The density of Mg2AlCuSe4 (I-42m) should come to 4.05 g/cm³, give or take 0.01 g/cm³. We vary the biaxial strain in the (100) plane and compute the density with PBEsol in the unnamed code. The available settings are -3, -1.5, 0, +1.5 and +3 %. No other settings can be run.

The first run, at 0 %, gives 4.00 g/cm³.

The current value is too low, and stretching a crystal usually lowers its density. We therefore try -1.5 % and get 4.04 g/cm³. That is close enough to 4.05 g/cm³. The search stops after two runs.